In this part I wanted to find out at which biaxial strain in the (0001) plane the mean nearest-neighbour distance of BaSr2Ti3O9 (P-3m1) reaches 2.1539 Å, within 0.0007 Å. To answer this I ran calculations with SevenNet-0 in SevenNet. Only -0.5, 0, +0.5 and +1 % could be used as settings in my runs.

I began with a run at 0 %, which gave 2.1450 Å. The value so far was too low. Since stretching a crystal usually moves its atoms apart, I moved to +1 %, which gave 2.1536 Å. Because this result is within the tolerance of the target, I did not need any further runs.